### Crystals that contain boron screened for a target minimum direct gap

We look for a crystal with a minimum direct gap of 2.77 eV, within 0.10 eV, among 9 crystals that contain boron. Candidates are calculated one at a time with PBE+D3, using Quantum ESPRESSO. The calculations were performed on crystal structures previously relaxed with PBE+D3(BJ).

Each candidate's mean atomic mass is already available and is shown in the table below.

```
candidate    structure  mean atomic mass (u)
AlB3N4            Imm2                  14.4
AlB5N6             R32                  13.8
AlB3P2N2          Imm2                  18.7
B2AsN             Cmm2                  27.6
AlGa3B4P4N4      P-6m2                  28.7
Al2BAsN4            Cm                  24.5
Al2GaBN4            Cm                  23.8
B2PN              Cmm2                  16.7
GaB3P2N2          Imm2                  24.0
```

Among crystals that contain boron, a higher mean atomic mass has mostly gone together with a smaller minimum direct gap in earlier results, and the search uses this to choose the next candidate. Starting with AlB5N6, the calculated minimum direct gap is 3.79 eV. The result is above the target. We therefore move to a crystal with a higher mean atomic mass, namely AlB3P2N2 (18.7 u), which gives 1.68 eV. A linear estimate from the last two results places the target near a mean atomic mass of 16.2 u. The closest remaining candidate is B2PN (16.7 u), which gives 0.95 eV. For B2PN, the value moved away from the target rather than toward it. The mean atomic mass is therefore not all that counts, and the search goes on. Since the value is too low, the next choice is AlB3N4, with a lower mean atomic mass of 14.4 u. The result is 2.77 eV. That value is close enough to 2.77 eV, so this crystal is the one sought, found after four runs.